### Target transverse strain for IrSi2 (fluorite): search over strain along [001] under uniaxial stress

The aim is to find the strain along [001] under uniaxial stress at which the transverse strain of IrSi2 (fluorite) reaches 1.106 %, within 0.100 %. This is determined by calculations with optB88-vdW in SIESTA 5.4.2. Runs can be performed at -2.4, -1.2, +1.2 and +2.4 %, and at no other setting.

At +2.4 %, the first run yields -1.111 %. It is known that a crystal that is stretched in one direction usually shrinks across it. As the value was too low, the search moved to +1.2 %, and the result was -0.561 %. A linear estimate based on the last two runs points to about -2.4 %, and the nearest available setting, -2.4 %, yields 1.129 %. This meets the target within the tolerance. In total, three runs were needed.